# Exercise: tuning the volume per atom of BaSrZrTiO6 (F-43m) through the biaxial strain in the (001) plane

Exercise: find the biaxial strain in the (001) plane for which the volume per atom of BaSrZrTiO6 (F-43m) equals 13.46 Å³ to within 0.02 Å³. We use CHGNet 0.3.0, as implemented in the chgnet package. The calculations are limited to the settings -2.4, -1.6, -0.8 and 0 %.

The first run is at 0 %. It gives 13.85 Å³. The value so far is too high. We know that stretching a crystal usually gives it more volume. This tells us which side to search. The next setting is -1.6 %, and it gives 13.58 Å³.

A straight line through the last two runs reaches the target at about -2.31 %. The nearest available setting is -2.4 %. It gives 13.45 Å³. The tolerance is met. The search took three runs.

Here are all the runs in a single table. The rows follow the sequence of the work.

| strain (%) | volume per atom (Å³) |
|---|---|
| 0 | 13.85 |
| -1.6 | 13.58 |
| -2.4 | 13.45 |